Which value of the share of Ge replaced by Sn gives Si2Ge (I-4m2) the required lattice parameter c

Here is a search problem. For Si2Ge (I-4m2), at which share of Ge replaced by Sn does the lattice parameter c come to 17.25 Å within 0.05 Å? The runs use r2SCAN in VASP. For this exercise, a calculation can be done at 0, 25, 50, 75 and 100 %, but not in between or beyond these values.

The first run, at 100 %, gives 17.54 Å.

We began at one end of the range and got a value above the target. The search can only continue in one direction now. Trying 75 % gives 17.26 Å. That is within the tolerance of the target, so no further runs are needed.